Among 14 crystals that contain caesium, the task is to find a crystal whose band gap is 5.627 eV to within 0.200 eV. The band gap is calculated with r2SCAN, in GPAW, candidate by candidate. Each candidate's mean atomic mass is known in advance:

```
candidate	mean atomic mass (u)
CsGeI3 (P4/mbm)	117
CsCdBr3 (P6_3/mmc)	97
Cs2MnTe2 (Ibam)	115
CsPt2Te3 (R-3m)	151
CsIrS2 (R-3m)	97
CsKPO3F (Pnma)	39
Cs6IClO2 (P-6m2)	99
Cs2TiF6 (P-3m1)	48
CsCuCl2 (P4/nmm)	67
CsNaMgSe2 (P-4m2)	68
Cs4Te5Se (Cm)	125
Cs4CdNi3F12 (R-3m)	52
CsSnIBr2 (Amm2)	108
Cs2SiF6 (Fm-3m)	45
```

The choice is guided by earlier results for crystals that contain caesium: where the mean atomic mass is higher, the band gap is mostly smaller.

Starting with CsIrS2, the calculated band gap is 0.000 eV. Too low, so the search moves to a lower mean atomic mass and takes CsKPO3F, with 39 u. The result is 5.502 eV. CsKPO3F meets the target with 5.502 eV, after two runs.